**CsKICl (P4/mmm): adjusting pressure to obtain a required minimum direct gap**

At which pressure does the minimum direct gap of CsKICl (P4/mmm) reach 3.96 eV, within 0.01 eV? This is determined here through PBEsol calculations in VASP. The admissible settings are limited to 0, 0.5, 1 and 2 GPa.

Starting at 2 GPa, the value obtained is 4.02 eV. An extreme setting was used for the first run, and the resulting value exceeded the target. The remaining settings all lie on one side of it. Of these, 0.5 GPa came next and gave 3.96 eV. With this result inside the tolerance, the search stops.